Looking for a volume per atom of 32.215 Å³ within 0.800 Å³ among 15 crystals of three elements, calculating one candidate at a time with rev-vdW-DF2 in VASP.

Here is the mean atomic mass for every candidate, known before the search:

| candidate | mean atomic mass (u) |
|---|---|
| SbSCl (Pnma) | 63.1 |
| Pb2TeSe (R-3m) | 155.2 |
| PbTiO3 (R3m) | 60.6 |
| ReMo3S8 (Imm2) | 60.9 |
| BaTiO3 (P4mm) | 46.6 |
| Ru2I3Cl3 (Amm2) | 86.1 |
| In2SeS (Pnma) | 85.2 |
| SnSeS (Pc) | 76.6 |
| Si4TeS7 (P1) | 38.7 |
| NbMoSe4 (Cm) | 84.1 |
| WTeSe (P-3m1) | 130.1 |
| Si2H2O3 (R-3) | 15.2 |
| Bi4Te3Se3 (R3m) | 145.6 |
| MnSbS3 (C2/m) | 54.6 |
| WMoTe4 (Pmn2_1) | 131.7 |

Among crystals of three elements, a higher mean atomic mass mostly goes with a larger volume per atom in earlier results. We use that to guide the choice. The first run is BaTiO3, giving 13.056 Å³. That falls short. Trying a higher mean atomic mass with Pb2TeSe (155.2 u) gives 31.748 Å³. So this crystal is the one the search was after. Done after two runs.